The question is at which biaxial strain in the (110) plane the minimum direct gap of KNbO3 (cubic perovskite) reaches 2.123 eV, within 0.005 eV. This can be answered with calculations using PBE in VASP 6.6.1. Only the following settings can be run: -2.25, -1.5, -0.75 and 0 %.

A first run at 0 % comes out at 2.173 eV. The first run used a setting at one end of the range, and its value came out too high. That leaves only the settings on one side, so the next run uses -0.75 %. It gives 2.153 eV.

The direction was right, but the step was too short. At -1.5 % the result is 2.120 eV. That counts as a match for the target, and the search is finished after three runs.

To keep track, this table collects each run mentioned above in chronological order.

| strain (%) | minimum direct gap (eV) |
|---|---|
| 0 | 2.173 |
| -0.75 | 2.153 |
| -1.5 | 2.120 |